I wanted to find which of 9 crystals of four elements has a longitudinal speed of sound of 5.447 km/s, within 0.060 km/s, calculating the longitudinal speed of sound for one candidate at a time with PBEsol in the unnamed plane-wave code.

For each candidate, the mean nearest-neighbour distance from earlier calculations is as follows.

```json
[
  {"candidate": "TaRuWMo (F-43m)", "mean nearest-neighbour distance (Å)": 2.716},
  {"candidate": "Sc2AlGaO6 (P-6m2)", "mean nearest-neighbour distance (Å)": 1.937},
  {"candidate": "TiNbRhMo (F-43m)", "mean nearest-neighbour distance (Å)": 2.710},
  {"candidate": "Mg2Zn3CdO6 (Cm)", "mean nearest-neighbour distance (Å)": 1.979},
  {"candidate": "Mg2Zn2CdTe5 (Imm2)", "mean nearest-neighbour distance (Å)": 2.714},
  {"candidate": "Zr2TaSiC4 (P3m1)", "mean nearest-neighbour distance (Å)": 2.033},
  {"candidate": "Ga2CuPS2 (I-4m2)", "mean nearest-neighbour distance (Å)": 2.297},
  {"candidate": "Li3Co4Ni2Ge3 (Imm2)", "mean nearest-neighbour distance (Å)": 2.384},
  {"candidate": "ZrHf2TiN4 (P4mm)", "mean nearest-neighbour distance (Å)": 2.178}
]
```

To choose among the candidates, I rely on earlier results for crystals of four elements, which show that those with a larger mean nearest-neighbour distance mostly have a lower longitudinal speed of sound.

1. I began with Sc2AlGaO6, whose longitudinal speed of sound I calculated as 8.605 km/s.
2. The result is above the target. Next came TiNbRhMo, with a larger mean nearest-neighbour distance of 2.710 Å, which gave 6.180 km/s.
3. Since the value exceeds the target, I took TaRuWMo, whose mean nearest-neighbour distance is larger at 2.716 Å. The result was 5.457 km/s.

This crystal is the one I was looking for.